Using r2SCAN in the unnamed code, candidates from 15 crystals of three elements are calculated one after another to find a band gap of 2.85 eV, within 0.10 eV. Relaxation of the crystal structures had been done beforehand with PBE. For every candidate, the known mean atomic mass is given in the following table.

\begin{tabular}{lrr}
\hline
candidate & structure & mean atomic mass (u) \\
\hline
GaIn6Sb7 & R3m & 115.1 \\
KInF4 & I-4m2 & 38.3 \\
CaLiAs & P-62m & 40.6 \\
Mn2SiGe & P2\_1 & 52.6 \\
LaAgO2 & P6\_3/mmc & 69.7 \\
BaAg2As2 & I4/mmm & 100.6 \\
Mn2P2O7 & C2/m & 25.8 \\
MgZnO2 & Cm & 30.4 \\
TaWO4 & P-42\_1m & 71.5 \\
CaMnF4 & I4/mcm & 28.5 \\
YTaO4 & P-4m2 & 55.6 \\
Cd5Te4Se & R3m & 115.1 \\
Zn3GeO4 & R3m & 41.6 \\
Ge2SnSe3 & C2/m & 83.5 \\
NiPdSi & P-62m & 64.4 \\
\hline
\end{tabular}

Among crystals of three elements, a higher mean atomic mass has mostly gone with a smaller band gap in earlier results. The choice of candidates follows this trend. The first candidate is Ge2SnSe3, with a band gap of 0.00 eV. Since the result is below the target, the next candidate has a lower mean atomic mass. The choice is MgZnO2 (30.4 u), which gives 2.37 eV. With the result too low, Mn2P2O7 is chosen for its lower mean atomic mass of 25.8 u. It yields 2.78 eV. This crystal is the one the search was looking for, found after three runs.